## Tuning the band gap of Zn8Te3Se3S2 (Pm) by biaxial strain in the (001) plane

This section searches for the biaxial strain in the (001) plane that brings the band gap of Zn8Te3Se3S2 (Pm) to 0.32 eV, within 0.01 eV. All runs use PBE in VASP. For this question, the available settings are -4.5, -3, -1.5 and 0 %, and we cannot compute any values in between.

We begin with a run at 0 %, which gives 0.49 eV.

I start at one end of the range, and the result is too high. This leaves settings on one side only. With -3 %, the value becomes 0.33 eV.

At -3 % we obtain 0.33 eV, which matches the target of 0.32 eV within the tolerance, after two runs in total.